Screening crystals that contain cadmium for a target minimum direct gap

To identify which of 14 crystals that contain cadmium has a minimum direct gap of 2.1 eV, within 0.1 eV, candidates are calculated singly with HSE06 in VASP. Prior to these calculations, the structures were relaxed with PBE. The table below gives the known mean atomic mass of each candidate.

| candidate | mean atomic mass (u) |
|---|---|
| CdHg3SeS3 (Amm2) | 111 |
| ZnCd3Sn2Se5S (P3m1) | 89 |
| CdF2 (rutile) | 50 |
| Sr2CdP2 (Ibam) | 70 |
| TiCd2O4 (Pbam) | 48 |
| CdPbSe2 (P3m1) | 119 |
| MgCdSe2 (P3m1) | 74 |
| CdPbS2 (R-3m) | 96 |
| CdHg2Te3 (P3m1) | 149 |
| Al2CdSe4 (spinel) | 69 |
| ZnCdSnO4 (Pmma) | 51 |
| Zn4CdSe5 (I-4m2) | 77 |
| HgCdTe2 (R3m) | 142 |
| MgCd2Te2Se (P3m1) | 97 |

Among crystals that contain cadmium, those with a higher mean atomic mass have mostly had a smaller minimum direct gap in earlier results, and the search uses this as a guide.

The first candidate is CdHg2Te3, with a calculated minimum direct gap of 0.2 eV. The value lies below the target, so MgCd2Te2Se, whose mean atomic mass is lower at 97 u, is calculated next. It gives 1.3 eV. A linear estimate based on the last two results points to a mean atomic mass of about 59 u, and ZnCdSnO4, the nearest remaining candidate at 51 u, yields 2.0 eV. The result agrees with the target of 2.1 eV within the tolerance. The search ends with this crystal.